### The strain along [110] under uniaxial stress required for a set mean nearest-neighbour distance in B2AsN (P-4m2)

Problem: find the strain along [110] under uniaxial stress for which the mean nearest-neighbour distance of B2AsN (P-4m2) equals 1.806 Å within a tolerance of 0.001 Å. Calculations use PET-OMat-S in UPET 0.3.1. Consider only -3, -1.5, 0, +1.5 and +3 %, since runs at any other setting are not possible here.

At 0 %, the calculation yields 1.792 Å. With the value too low, the next setting is chosen on the side indicated by the fact that stretching a crystal usually moves its atoms apart. This is +1.5 %, and the result is 1.798 Å. From the last two runs, a linear estimate gives +3.5 %. The run at the nearest setting, +3 %, yields 1.806 Å. The result is within the tolerance of the target value, so no further run is needed. The search took three runs.